## Finding the biaxial strain in the (110) plane that sets the density of Sc2CuAgCl8 (P-4)

This search looks for the biaxial strain in the (110) plane at which the density of Sc2CuAgCl8 (P-4) comes to 2.605 g/cm³, within 0.006 g/cm³. Each run uses PBEsol in VASP. Only the values 0, +1.5, +3 and +4.5 % can be sampled in the calculations.

The first run, at 0 %, gives 2.736 g/cm³. The value so far is too high. We know that stretching a crystal usually lowers its density. The next run therefore used +3 %. It gave 2.655 g/cm³. A linear estimate from the last two runs puts the target near +4.9 %. The closest setting is +4.5 %. It gives 2.608 g/cm³. The value is within the tolerance. No further runs are needed. The search took three runs.